## Gallium-doped crystals screened for a given maximum gap near the Fermi level

Calculations with PBE in the unnamed plane-wave code were run one candidate at a time to find which of 16 gallium-doped crystals had a maximum gap near the Fermi level of 0.946 eV, within 0.200 eV.

For each candidate, the distance to the site's neighbours was available from previous calculations. These values are listed here.

```
candidate,crystal structure,defect,mean distance to neighbours (Å)
Si3Ge5,P3m1,"Ga-doped, cell of 72 atoms",2.43
Mg3ZnO4,P2/m,"Ga-doped, cell of 32 atoms",2.13
Si2Ge,Cm,"Ga-doped, cell of 24 atoms",2.43
ZnSiN2,Pna2_1,"Ga-doped, cell of 32 atoms",1.93
Pb3TeSeS,P3m1,"Ga-doped, cell of 24 atoms",2.93
SiGe2Sn3C6,Cm,"Ga-doped, cell of 36 atoms",2.11
Si2SnC3,Cm,"Ga-doped, cell of 24 atoms",2.06
SiS2,–,"Ga-doped, sheet, cell of 24 atoms",2.31
MgZn5S6,Cm,"Ga-doped, cell of 36 atoms",2.44
Zn4Cd2Te3S3,Cm,"Ga-doped, cell of 36 atoms",2.57
Si4GeC5,P3m1,"Ga-doped, cell of 40 atoms",2.01
MgZn3Hg2S6,Cm,"Ga-doped, cell of 24 atoms",2.35
Al2O3,C2/m,"Ga-doped, cell of 40 atoms",1.85
Mg2SiGeO6,R3,"Ga-doped, cell of 40 atoms",2.00
Al3In2As5,C2,"Ga-doped, cell of 30 atoms",2.50
Si3Sn,P-4m2,"Ga-doped, +1.6% biaxial strain in the (001) plane, cell of 32 atoms",2.48
```

The choice of the next candidate followed earlier results for gallium-doped crystals, in which a larger distance to the site's neighbours was mostly accompanied by a smaller maximum gap near the Fermi level.

The first candidate was Ga-doped ZnSiN2, whose maximum gap near the Fermi level came out at 3.048 eV.

That was too high, so a crystal with a larger distance to the site's neighbours came next: Ga-doped MgZn3Hg2S6, whose distance to the site's neighbours was 2.35 Å. It gave 0.907 eV.

That result matched 0.946 eV within the tolerance, so the search stopped after two runs.